Setting the mean nearest-neighbour distance of Zn2PBr (P3m1) through the share of Br replaced by Cl

For Zn2PBr (P3m1), the aim is to find the share of Br replaced by Cl at which the mean nearest-neighbour distance becomes 2.341 Å, within 0.001 Å. This was done with PET-OMat-S+D3(BJ), using UPET. I should say that runs are possible at 0, 33.3, 66.7 and 100 % and at nothing in between.

The first run was at 0 %, with a result of 2.367 Å. Next comes 33.3 %, with a result of 2.358 Å. The reason for this choice is that the first run, at an end of the available settings, gave a value that was too high, which leaves only one side open. A linear estimate from the last two runs gives about 96 %. The next run was therefore at 100 %, the nearest available setting, with a result of 2.341 Å. This result is close enough to 2.341 Å, so no further runs are needed. The search took three runs in total.